Among 10 crystals that contain arsenic, one with a minimum direct gap of 0.304 eV (tolerance 0.060 eV) is sought. Candidates are calculated one by one using HSEsol in VASP. Structures used here come from an earlier relaxation with PBE.

The mean atomic mass is already known for all candidates and is listed as follows.

```
candidate,mean atomic mass (u)
GaAlAs2 (P-4m2),62
In6SbAsP4 (C2),84
Al5As3P2 (R3m),42
AlIn2As3 (P3m1),80
In4As3P (Amm2),89
Ga3SbAsP (Cm),73
AlGa3As2P2 (Cm),56
Ca3Zn6BiAs3P2 (P31m),67
Ga2AsP (P2_13),61
Al3SbAs2 (I-4m2),59
```

The choice of candidates follows a trend seen earlier for crystals that contain arsenic. Where the mean atomic mass is higher, the minimum direct gap is mostly smaller.

Ca3Zn6BiAs3P2 is calculated first and gives 1.048 eV. Since the result is above target, AlIn2As3 is chosen for its higher mean atomic mass of 80 u. It gives 0.706 eV. Above target. The next candidate, In4As3P, has a higher mean atomic mass of 89 u and returns 0.288 eV. This crystal meets the target, and no further candidates need to be checked.